Calculations with PBEsol in VASP were used to find the strain along [0001] under uniaxial stress at which GaInSbP (R3m) has a maximum zone-centre phonon frequency without LO shift of 327.5 cm⁻¹, within 0.8 cm⁻¹. Runs can be performed at -1.6, -0.8, 0, +0.8 and +1.6 %, and at no other setting.

A first calculation at 0 % yielded 330.1 cm⁻¹. The result exceeded the target. A second run at -1.6 % was needed to see which way to move, and it gave 338.0 cm⁻¹. From the last two runs, a linear estimate puts the target at about +0.53 %. The run at the nearest setting, +0.8 %, yielded 325.9 cm⁻¹. The search ends without a suitable setting. The neighbouring settings 0 % and +0.8 % bracket the target of 327.5 cm⁻¹. Both results lie outside the tolerance. The nearer result is 325.9 cm⁻¹, obtained at +0.8 %. Linear interpolation places the target at about +0.50 %.

The table that follows reports each run in the order of calculation.

| strain (%) | max. phonon at Γ, no LO shift (cm⁻¹) |
|---|---|
| 0 | 330.1 |
| -1.6 | 338.0 |
| 0.8 | 325.9 |